The aim is to find the pressure at which the density of Ti2CS (P6_3/mmc) reaches 4.883 g/cm³, within 0.010 g/cm³. Calculations with PBEsol in GPAW are used to answer this. Calculations are available only at the settings 0, 2.5, 5 and 10 GPa.

The search begins at 0 GPa, where the result is 4.788 g/cm³. The value so far is too low. Since pressure raises the density, the next run used 2.5 GPa, which gave 4.848 g/cm³. The last two results, joined by a straight line, point to about 4.0 GPa. Since the nearest available setting is 5 GPa, the next run is made there. It gives 4.905 g/cm³. No setting satisfies the tolerance in this case. The results for 2.5 GPa and 5 GPa, which are neighbours among the available settings, bracket the target of 4.883 g/cm³ without either coming close enough. The best of them is 5 GPa, with 4.905 g/cm³. On a straight line between the two results, the target corresponds to about 4.0 GPa.